At which biaxial strain in the (0001) plane does the volume per atom of VCrO3 (R32) reach 9.66 Å³, within 0.02 Å³? Calculations with PBE in VASP 6.6.1 answer this. Runs could be performed at -2, -1, 0, +1 and +2 % and at no other settings.

At 0 %, the first run yields 9.87 Å³.

The value so far was too high. Since stretching a crystal usually gives it more volume, the next run moved to -2 %, which gave 9.66 Å³. That result is within the tolerance, and no further runs were needed.